For Ga2In2Sb3P (Amm2), which biaxial strain in the (001) plane gives a volume per atom of 30.90 Å³? A result within 0.03 Å³ counts. We find out with PET-OMat-S in UPET. Keep the available settings in mind. They are 0, +0.8, +1.6 and +2.4 %, and nothing in between.

Our first setting is 0 %. It gives 30.68 Å³. The last value was too low. Since stretching a crystal usually gives it more volume, the right move is toward +0.8 %. The result there is 30.90 Å³. The search ends here, after two runs, since this result meets the target within the tolerance.